## Selecting from crystals that contain indium by volume per atom

The goal is a volume per atom of 31.217 Å³, within 0.800 Å³. We test 11 crystals that contain indium one by one, using MACE-MPA-0 in MACE. We already know the mean atomic mass of all candidates. The table shows it.

```
candidate       structure  mean atomic mass (u)
NaIn                Fd-3m                    69
Ca2InAuO4          P4/mmm                    57
In3AsN2             I-4m2                    75
GaInAu2O4            C2/m                    80
Ba10Al10InSb         Pmm2                    85
In2CuGeO6           P-6m2                    46
InAgO              P4_222                    80
Al2InFe3Co6          Immm                    57
AlIn3Sb2As2          Pmm2                    96
Li7InO4              Pmmm                    19
InAs          zinc blende                    95
```

Among crystals that contain indium, those with a higher mean atomic mass mostly have a larger volume per atom, according to earlier results. The search uses this trend.

For In2CuGeO6, the first candidate, the volume per atom is 12.115 Å³. Since the value is too low, we try InAs. Its mean atomic mass of 95 u is higher. The result is 29.724 Å³. Below the target, the search moves to a higher mean atomic mass and takes AlIn3Sb2As2 (96 u). This gives 31.109 Å³. This crystal matches the target of 31.217 Å³. No further candidates are needed.